Which biaxial strain in the (001) plane gives SiO2 (P4_12_12) the volume per atom we want?

The task is to find the biaxial strain in the (001) plane at which SiO2 (P4_12_12) has a volume per atom of 14.3 Å³, within 0.1 Å³, using PET-OMAD-S calculations in UPET. Not every setting is open to calculation. Runs can be carried out at -1.5, -0.75, 0, +0.75 and +1.5 % only.

Starting at +0.75 %, the calculation gives 15.1 Å³. The result so far is too high, and physics points the way: stretching a crystal usually gives it more volume. Moving accordingly to -0.75 % gives 14.6 Å³. Drawing a straight line through the last two results points to roughly -1.65 %. The closest setting on offer, -1.5 %, yields 14.3 Å³. That meets the target within the tolerance, so no further runs are needed.